## Picking a crystal by its formation energy from crystals of space group I-4

Which of 12 crystals of space group I-4 has a formation energy of -1.002 eV/atom, within 0.070 eV/atom? I calculate the formation energy with PBEsol in VASP 6.6.1, one candidate at a time. From earlier calculations I already know the mean nearest-neighbour distance of every candidate:

```
candidate,mean nearest-neighbour distance (Å)
Ga5SbP4,2.381
SrCaHfSnO6,2.145
BaLiAgGeSe4,2.550
CaMgTe2Se8,2.703
Zn4SiGeO8,1.778
GaCdSbS4,2.378
GeSnTe4,2.641
Li2ZnSiS4,2.230
In2CuAgTe4,2.645
CdCu2SiSe4,2.379
SiPbS4,2.192
NaAgRe2O8,1.874
```

I choose the candidates using a trend from earlier results: among crystals of space group I-4, the formation energy is mostly higher where the mean nearest-neighbour distance is larger.

The first candidate is Zn4SiGeO8, and its formation energy comes out as -1.856 eV/atom.

Since the value is too low, I move to SrCaHfSnO6, whose mean nearest-neighbour distance is larger at 2.145 Å. The result is -2.916 eV/atom.

With SrCaHfSnO6 I am further from the target than before, against the rule of thumb. Mean nearest-neighbour distance is not all that matters here, and I keep searching. Since the value is too low, I move to CaMgTe2Se8, whose mean nearest-neighbour distance is larger at 2.703 Å. The result is -0.292 eV/atom.

A straight line through the last two results puts the target at a mean nearest-neighbour distance of about 2.552 Å. Of the candidates left, BaLiAgGeSe4 comes nearest (2.550 Å), and it gives -0.927 eV/atom.

Too high. The next candidate should have a smaller mean nearest-neighbour distance, so I pick CdCu2SiSe4 (2.379 Å), which gives -0.349 eV/atom.

This does not follow the rule of thumb: the result for CdCu2SiSe4 is further from the target. So mean nearest-neighbour distance is not everything, and the search goes on. Since the value is too high, I move to Li2ZnSiS4, whose mean nearest-neighbour distance is smaller at 2.230 Å. The result is -1.036 eV/atom.

That fits -1.002 eV/atom within the tolerance, and the search ends after six runs.